This search looks for the biaxial strain in the (11-20) plane that brings the in-plane stress of Ti4AlInN2 (P-6m2) to -4.36 GPa, with a tolerance of 0.80 GPa, using PBEsol calculations run in VASP 6.6.1. The available settings for this search are -2.4, -1.2, +1.2 and +2.4 %, so the answer has to be taken from these alone.

At +1.2 %, the starting point, the result is 3.95 GPa. Because more stretching needs more tensile stress, a result that is too high tells us which side of the range to try next. We therefore choose -1.2 % and obtain -4.22 GPa. This lies within the tolerance, which completes the search.